### Pressure required for a target lattice parameter c in Re (hcp)

The question considered is which pressure brings the lattice parameter c of Re (hcp) to 4.466 Å, with a tolerance of 0.002 Å. It is answered by r2SCAN calculations in VASP. The search is restricted to the computed settings, namely 0, 2.5, 5 and 10 GPa.

The run at 0 GPa, the first of the series, gives 4.469 Å. As pressure usually shortens the lattice parameters, and the value obtained so far was too high, the search continued with 5 GPa. The result was 4.451 Å.

As 0 GPa and 5 GPa give values on either side of the target, the next run is at 2.5 GPa, with a result of 4.460 Å. No setting meets the tolerance. The target of 4.466 Å lies between the results for the neighbouring settings 0 GPa and 2.5 GPa, but neither is close enough. The closer of the two is 0 GPa, with 4.469 Å. A straight line between the two results reaches the target at about 0.8 GPa.

The following table gives all runs described above, in the order in which they were made.

\begin{tabular}{lr}
\hline
pressure (GPa) & c (Å) \\
\hline
0 & 4.469 \\
5 & 4.451 \\
2.5 & 4.460 \\
\hline
\end{tabular}